# Searching crystals that contain selenium for a target density

Using UPET with PET-MAD-S 1.6, we go through 12 crystals that contain selenium, one at a time, to find a density of 3.121 g/cm³ within 0.100 g/cm³.

The candidates and their mean atomic mass, which is known in advance, are as follows.

```
candidate           mean atomic mass (u)
Ba2ZrTiSe6 (Pmm2)                     89
Zn4CdTeSe4 (Imm2)                     82
In4SeS3 (Pm-3m)                       79
CaSe (P6_3/mmc)                       60
NaLuSeS (I4_1md)                      77
Ca2TeSe (P4/mmm)                      72
AlInCu2Se4 (P-3m1)                    73
TaNbTl6Se8 (P-43m)                   133
Mg5HgTe2Se3S (Cm)                     71
Hg5TeSe4 (I-4m2)                     145
ZrTiSe4 (P-4m2)                       76
PtSe (rock salt)                     137
```

Earlier results for crystals that contain selenium show that those with a higher mean atomic mass mostly have a higher density. We use this to guide the choice.

Our first calculation is for Hg5TeSe4, and it gives a density of 7.772 g/cm³. Too high. We move to Zn4CdTeSe4, whose mean atomic mass is lower at 82 u, and get 5.438 g/cm³. With the result above the target, the next choice is CaSe, which has a lower mean atomic mass of 60 u. Its result is 3.088 g/cm³. This is close enough, so the search ends with this crystal after three runs.